**Pressure required for a target mean nearest-neighbour distance of Tl4Pt (Im-3m)**

Calculations with PBEsol in Quantum ESPRESSO 7.5 determine the pressure at which the mean nearest-neighbour distance of Tl4Pt (Im-3m) comes to 2.80 Å, within 0.01 Å. Calculations are available only at 0, 1, 2, 3 and 4 GPa.

A first run at 0 GPa yields 2.84 Å.

With the value too high and given that pressure usually brings the atoms closer together, the next run uses 1 GPa. It gives 2.82 Å.

A linear estimate from the last two runs puts the target near 2.0 GPa. The closest setting available is 2 GPa, which gives 2.80 Å.

The target 2.80 Å is met within the tolerance, which ends the search after three runs.